Selecting from crystals of space group Pm that contain tellurium by Debye temperature

Among 11 crystals of space group Pm that contain tellurium, we look for one whose Debye temperature is 156.5 K, allowing 3.0 K. Each candidate's Debye temperature is calculated in turn using PET-OMat-S+D3(BJ) in UPET 0.3.1. Earlier calculations provide the mean nearest-neighbour distance for each of the candidates, which we collect in the table below.

| candidate | mean nearest-neighbour distance (Å) |
|---|---|
| Mg3Cd3Te4S2 | 2.63 |
| Zn3Cd3Te4S2 | 2.55 |
| Bi3As5Te6 | 2.80 |
| Cd3Hg3Te4S2 | 2.69 |
| Zn2TeSe | 2.50 |
| Mg4Te2SeS | 2.56 |
| BiSb3Te6 | 3.02 |
| Zn4Te2SeS | 2.44 |
| Bi5As3Te6 | 2.91 |
| Cd4TeSe2S | 2.62 |
| Cd4Te2SeS | 2.64 |

Earlier results for crystals of space group Pm that contain tellurium show that those with a larger mean nearest-neighbour distance mostly have a lower Debye temperature, and we use this to guide the choice of the next candidate. For the first candidate, Mg4Te2SeS, the calculation gives 208.0 K. The result is too high, so we pick Bi5As3Te6, which has a larger mean nearest-neighbour distance of 2.91 Å. Its calculation gives 162.8 K. The linear estimate from the last two results is a mean nearest-neighbour distance of roughly 2.96 Å. Among those left, BiSb3Te6, at 3.02 Å, is nearest, and its calculation gives 158.3 K. This is the crystal we were looking for, so the search ends here after three runs.